This search goes through 11 crystals that contain nitrogen looking for an electronic permittivity of 4.661 (tolerance 0.080). Each candidate is calculated on its own, using PBE in VASP.

From earlier calculations we already know the minimum direct gap for every candidate. Here they are:

```
candidate	minimum direct gap (eV)
AlGaB2N4 (Pm)	3.991
ScAl3N4 (Pm-3m)	2.093
Li4HN (I4_1/a)	2.355
HfGeN2O (Cc)	3.340
Si3N4 (I-43d)	4.213
SrMg2N2 (P-3m1)	1.700
ZnSiN2 (P2_1/c)	3.185
BaCNClO (P2_1/m)	5.405
Al3InN4 (P-43m)	2.407
GaAl3N4 (P3m1)	3.181
Al5BN6 (R32)	3.544
```

Earlier work on crystals that contain nitrogen suggests a rule of thumb: where the minimum direct gap is larger, the electronic permittivity is mostly lower. We follow it here.

1. Starting with ZnSiN2: 4.933.
2. The last result is above the target, so the search moves to a larger minimum direct gap. Al5BN6, with 3.544 eV, gives 4.905.
3. Too high, so we chose AlGaB2N4, with a larger minimum direct gap of 3.991 eV. It gives 5.199.
4. The result for AlGaB2N4 goes against the guide, so there is more at play than minimum direct gap. We keep going. Since the value exceeds the target, the next candidate is Si3N4, whose minimum direct gap is larger at 4.213 eV. Its result is 4.692.

This one fits 4.661 within the tolerance, so the search ends here after four runs.